Finding the share of Lu replaced by Ti at which LuH2 (fluorite) reaches a given volume per atom

The problem is to find the share of Lu replaced by Ti at which the volume per atom of LuH2 (fluorite) reaches 9.14 Å³, within 0.20 Å³. Calculations with PET-OMAD-S in UPET are used to answer it. The admissible settings for a run are 0, 25, 50, 75 and 100 %. No other values can be treated.

At 100 %, the initial run gives 6.98 Å³. The first run was placed at one end of the range of settings, and its result came out too low. Only settings on one side are left to try, so the search moves to 50 %, which gives 8.40 Å³.

Drawing a straight line through the two most recent points, we expect the target at roughly 24 %. The closest setting we can use is 25 %. It gives 9.19 Å³. This value is close enough to 9.14 Å³, and the search is complete after three runs.